Among 14 crystals that contain calcium, which one reaches an effective electron mass of 0.441 mₑ within 0.020 mₑ? The effective electron mass is calculated for a single candidate at a time, using GLLB-SC in GPAW. Before these calculations, the structures were relaxed with a different method, PBE. From earlier calculations, the band gap of each candidate is already known, and the table below lists these values.

| candidate | structure | band gap (eV) |
|---|---|---|
| CaPbS2 | P4/mmm | 1.4 |
| CsCaF3 | cubic perovskite | 12.5 |
| Ca3In2N4 | C2/c | 2.1 |
| CaCdF4 | Pmmn | 7.7 |
| CaPbTe2 | P4/mmm | 1.8 |
| Ca3Ga2N4 | C2/c | 3.6 |
| CaO | rock salt | 7.3 |
| Ca3Al2N4 | C2/c | 5.1 |
| KCaCO3F | P-6m2 | 8.7 |
| Ca3PbF8 | Cmmm | 8.2 |
| CaMg2Sb2 | P-3m1 | 1.9 |
| Ca2SbF | R-3m | 2.4 |
| CaClF | P4/nmm | 9.8 |
| Ca2NF | P-3m1 | 4.0 |

Previous results for crystals that contain calcium point to a simple trend, in which those with a larger band gap mostly also have a larger effective electron mass. The choice of candidates follows this trend.

For the first candidate, CaPbS2, the calculation gives 0.189 mₑ.

The value is too low. Ca2NF has a larger band gap, namely 4.0 eV, so it comes next, giving 0.453 mₑ.

So this is the crystal in question, and no further candidates need to be checked.